A target formation energy among crystals of three elements

For a set of 10 crystals of three elements, the task is to find one with a formation energy of -1.595 eV/atom, within 0.070 eV/atom. Candidates are calculated one by one with PW91 in SIESTA 5.4.2. For each candidate, the mean nearest-neighbour distance was already available from earlier calculations:

```
candidate	structure	mean nearest-neighbour distance (Å)
TiAl2Ag	P4/mmm	2.82
Zr3Ti3N4	Cm	2.13
Ge8Se5S3	C2/m	2.79
Al3Cu2Ru5	P2/m	2.57
NbNi6Mo	P2_1/m	2.51
Rb2ZrF6	P-3m1	2.23
Ga4As3P	Cm	2.45
Si2N2O	Cmc2_1	1.69
TiGe2O6	C222	1.78
ZrCo2Si6	Immm	2.40
```

Earlier results for crystals of three elements show that those with a larger mean nearest-neighbour distance mostly have a higher formation energy. This was used to guide the choice of the next candidate. TiAl2Ag is calculated first, with a result of -0.308 eV/atom. The result is above the target, so we choose a crystal with a smaller mean nearest-neighbour distance, namely ZrCo2Si6 (2.40 Å). It gives -0.375 eV/atom. Since the value is too high, the next candidate is Zr3Ti3N4, with a smaller mean nearest-neighbour distance of 2.13 Å. Its result is -1.550 eV/atom. This crystal is therefore the one the search was looking for.